Calculations with PBEsol, performed in VASP 6.6.1, were used to establish at which biaxial strain in the (0001) plane the density of Sr2BBrN2 (R-3m) came to 3.922 g/cm³ within a tolerance of 0.007 g/cm³. The calculations were restricted to -3, -2, -1 and 0 %, and no other settings were available.

The search began at 0 %, where the result was 3.832 g/cm³. The current value was too low, and because stretching a crystal usually lowers its density, the search turned to the side this implied. At -1 % the result was 3.878 g/cm³. A linear estimate put the target at approximately -2.0 %. The closest setting that could be used was -2 %, where the result was 3.924 g/cm³. The value was within the tolerance, so the search concluded after three runs.